### Finding the biaxial strain in the (0001) plane that gives Al2InN3 (P3m1) a set bulk modulus

Goal: a bulk modulus of 190.6 GPa ± 3.0 GPa for Al2InN3 (P3m1), by varying the biaxial strain in the (0001) plane. Calculations: PBEsol, Quantum ESPRESSO. The available settings are -3, -1.5, 0, +1.5 and +3 %, and no others.

The run at 0 % comes out at 173.6 GPa. This is too low. To find the direction, a second run at +3 % gives 143.8 GPa.

A straight line through the last two runs reaches the target near −1.7 %. The nearest available setting, −1.5 %, gives 189.6 GPa. The result is close enough to 190.6 GPa, so the search is complete after three runs.